Calculations with r2SCAN in VASP 6.6.1 are run on one candidate at a time to find which of 9 crystals that contain indium has a formation energy of -0.4542 eV/atom, within 0.0200 eV/atom. The mean nearest-neighbour distance of each candidate, from earlier calculations, is listed below.

```
candidate,mean nearest-neighbour distance (Å)
Ga4In3AgS8 (P4/m),2.4375
Al7InSb3As2P3 (Pm),2.4520
Al2InP3 (Imm2),2.3916
Al3GaIn6P10 (C2),2.4642
AlIn3As4 (Cm),2.5501
ScGaIn2N4 (R-3m),2.2372
InCuSi2O6 (R3),1.8289
In4BiP3 (P-43m),2.6258
ScInN2 (I4_1/amd),2.2490
```

The choice is guided by earlier results for crystals that contain indium: where the mean nearest-neighbour distance is larger, the formation energy is mostly higher too.

First comes InCuSi2O6. Its formation energy is -2.1900 eV/atom. That is too low. The next candidate has a larger mean nearest-neighbour distance: AlIn3As4 (2.5501 Å), which gives -0.4460 eV/atom. This crystal is the one sought, and the search ends.